### Shear strain between [0001] and [11-20] needed to reach a target band gap in BaTiO3 (R3m)

Using G0W0@LDA in ABINIT, we determine at which shear strain between [0001] and [11-20] the band gap of BaTiO3 (R3m) comes to 4.07 eV, within 0.02 eV. All structures were first relaxed with PBE. Only then were the listed properties calculated, with a different method. Calculations are available only at the following settings: 0, +1.5, +3 and +4.5 %.

At 0 %, the starting point, the result is 4.34 eV. The search began at one boundary of the settings, where the value proved too high. Moving to the only side left, it tries +1.5 % and finds 4.26 eV. Drawing a straight line through the last two points gives about +5.1 % for the target. The nearest setting we can use is +4.5 %. It gives 4.02 eV. With the target bracketed by the runs at +1.5 % and +4.5 %, the next setting is +3 %, between them. This gives 4.14 eV. The search ends without a match. Settings +3 % and +4.5 % sit next to each other and their results enclose 4.07 eV, yet both fall outside the tolerance. The best available choice is +4.5 %, giving 4.02 eV, and a straight line between the two results would reach the target near +3.9 %.